**A crystal with the wanted ionisation energy among films that contain aluminium**

The aim is to find, among 11 films that contain aluminium, one with an ionisation energy of 3.98 eV, within 0.10 eV. We calculate the ionisation energy for one candidate at a time with PBE in CP2K 2026.2. These calculations start from structures that were relaxed with PBEsol beforehand.

Earlier calculations have already provided the band gap for all candidates. They are:

| candidate | crystal structure | film | band gap (eV) |
|---|---|---|---|
| ScAl2InN4(11-20) | P3m1 | 8.3 Å | 1.474 |
| SrAl2InSb(11-20) | P3m1 | 4.5 Å | 0.545 |
| Al4GaAs5(100) | I-4 | 18.0 Å | 0.654 |
| Al2O3(001) | C2/m | 16.4 Å | 2.810 |
| AlGaInP3(11-20) | P3m1 | 7.9 Å | 1.369 |
| AlBP2(11-20) | P3m1 | 10.5 Å | 0.756 |
| AlGaO3(0001) | R-3 | 17.7 Å | 3.827 |
| Al4AsP3(010) | Cm | 3.9 Å | 2.196 |
| AlGa4Bi5(100) | Imm2 | 9.0 Å | 0.189 |
| VAlC2(11-20) | R3m | 9.8 Å | 0.769 |
| AlGa4As5(100) | I-4 | 13.5 Å | 0.998 |

Since earlier results for films that contain aluminium show a larger band gap mostly going with a higher ionisation energy, the search follows that pattern when choosing candidates. First up is VAlC2(11-20). Its ionisation energy comes out at 4.61 eV. That is too high, so next comes a crystal with a smaller band gap: AlGa4Bi5(100), at 0.189 eV. It gives 4.04 eV. That matches the target of 3.98 eV, so the search ends here.